Calculations with PBEsol, run in the unnamed plane-wave code, are used to find the share of As replaced by Bi that gives AlAs (zinc blende) a maximum gap near the Fermi level of 1.34 eV within 0.04 eV. Only the settings 0, 3.7, 6.25 and 12.5 % are available for runs.

At 6.25 %, the first calculation yields 1.04 eV. Since the result lies below the target and the direction is not yet known, a second run is made at 3.7 %, giving 1.19 eV. From a straight line through the last two points, about 1.1 % is expected to meet the target. The nearest setting is 0 %, and it gives 1.34 eV. Since this is within the tolerance, the search is closed, having taken three runs in total.